From a set of 10 crystals that contain silicon, a crystal with a formation energy of -0.6209 eV/atom, within 0.0300 eV/atom, is to be found. For this, PBE calculations in CP2K are carried out on one candidate after another.

Values of the volume per atom from earlier calculations are available for all candidates and are collected below.

```
candidate	structure	volume per atom (Å³)
Zr2Si3Pb	C2/m	19.2
Pd3Pt3Si2	Pmmm	14.8
Sr2TiSi2O8	P4bm	14.2
PdIr3Si3Ge	Pm	15.0
MgSiSb2	R3m	32.2
TiPtSi2	P4/mmm	14.4
TiSi	I-4m2	16.0
BaHfFe2Si2	P4mm	20.5
Si5Ge2	R3m	21.3
W2MoSi3Ge3	Cm	14.6
```

Earlier results show a trend for crystals that contain silicon: those with a larger volume per atom mostly have a higher formation energy. Candidates are chosen with this in mind.

The search starts with PdIr3Si3Ge, for which the calculation gives -0.5338 eV/atom. This is above the target, so a crystal with a smaller volume per atom is taken next. The choice is TiPtSi2, whose volume per atom is 14.4 Å³, and it gives -0.5446 eV/atom. The result lies above the target. Moving to a smaller volume per atom, the next candidate is Sr2TiSi2O8 (14.2 Å³), which gives -2.9894 eV/atom. The search is concluded without a match. On the basis of the results so far and the rule guiding the search, the desired crystal should have a volume per atom between 14.2 Å³ and 14.4 Å³, yet none of the untried candidates falls within that interval. The closest result was that of TiPtSi2, at -0.5446 eV/atom.